Among 12 crystals that contain lithium, which one has an effective electron mass equal to 0.565 mₑ, to within 0.020 mₑ? We answer this by calculating the effective electron mass of candidates in turn, using PBEsol in VASP.

Earlier calculations have provided the band gap for every candidate. These are collected in the following table.

| candidate | band gap (eV) |
|---|---|
| Li14P2N6O3 (P-3) | 3.770 |
| Ba2LiAlO4 (P4/mmm) | 1.825 |
| Li4ClF3 (Pm-3m) | 7.433 |
| KNa4LiSb2 (R-3m) | 0.298 |
| Li2WSnO6 (P4/m) | 2.233 |
| Na3LiBr4 (Pm-3m) | 4.191 |
| Li8GeO6 (P6_3cm) | 3.617 |
| RbLiTa2O6 (R3m) | 2.539 |
| CaLi2MgAsPO8 (P3) | 4.333 |
| SrLi2TaNbO7 (Cmmm) | 1.804 |
| Li4AsCl (R-3m) | 0.333 |
| LiNO3 (R-3c) | 3.034 |

In earlier results for crystals that contain lithium, those with a larger band gap have mostly had a larger effective electron mass, so we choose candidates with this in mind. Take LiNO3 first. Its calculated effective electron mass is 3.693 mₑ. Too high, so a smaller band gap is wanted. We take KNa4LiSb2 (0.298 eV), which yields 0.082 mₑ. Drawing a straight line through the two most recent results, we expect the target near a band gap of 0.664 eV. The closest remaining candidate is Li4AsCl, at 0.333 eV, which yields 0.211 mₑ. Too low, so a larger band gap is wanted. We take SrLi2TaNbO7 (1.804 eV), which yields 0.412 mₑ. A linear estimate from the last two results points to a band gap of roughly 2.924 eV. Among those not yet tried, RbLiTa2O6 lies nearest with 2.539 eV, and we obtain 0.581 mₑ. The answer is RbLiTa2O6, which gives 0.581 mₑ. This took five runs.